We look for a crystal with an elastic constant C11 of 83 GPa, within 10 GPa, among 13 crystals of three elements. Candidates are calculated one at a time with PET-OMAD-S, using UPET. For each candidate, the volume per atom has been calculated before. These values are collected in the table below.

| candidate | volume per atom (Å³) |
|---|---|
| LaYS3 (P3m1) | 24.28 |
| KBrF4 (I4/mcm) | 17.78 |
| MoSiC2 (P6_3mc) | 11.44 |
| Al2AgPd (Heusler) | 14.88 |
| Ca2AsH (P4/mmm) | 21.19 |
| YInN2 (P4/nmm) | 13.48 |
| SiPb3S8 (R-3m) | 23.28 |
| ZnAl2Te4 (P-42m) | 29.73 |
| LiCd2Ru (Heusler) | 16.21 |
| Mg4PI5 (P-62m) | 34.00 |
| ZrGeO4 (I-4m2) | 12.41 |
| Hf3CN (R3m) | 14.08 |
| Si3Ge5Sn2 (R3m) | 23.99 |

In earlier results for crystals of three elements, the volume per atom and the elastic constant C11 mostly move in opposite directions, so that a larger volume per atom tends to mean a lower elastic constant C11. The candidates are picked with this in mind.

1. The first candidate is ZnAl2Te4, and its elastic constant C11 comes out at 54 GPa.
2. Since the value is too low, the next choice is LaYS3, with a smaller volume per atom of 24.28 Å³. The result is 88 GPa.

This is the crystal the search was looking for.